Setting the biaxial strain in the (100) plane to match a wanted density for BaSrF4 (P4/mmm)

The question here is at which biaxial strain in the (100) plane the density of BaSrF4 (P4/mmm) reaches 4.554 g/cm³, within 0.008 g/cm³. We answer it with PBE calculations in VASP. Only the following settings are available for runs: -1, 0, +1 and +2 %.

Our first setting is +2 %, which gives 4.402 g/cm³. The current result is too low. It is known that stretching a crystal usually lowers its density, so the search continues with +1 %. This gives 4.452 g/cm³.

Drawing a straight line through the last two points puts the target near −1.0 %. We run at −1 %, the closest setting we can use, and get 4.554 g/cm³. Since the value is within the tolerance, the workflow stops at this point.

Here is the full list of runs described above, from first to last.

| strain (%) | density (g/cm³) |
|---|---|
| 2 | 4.402 |
| 1 | 4.452 |
| −1 | 4.554 |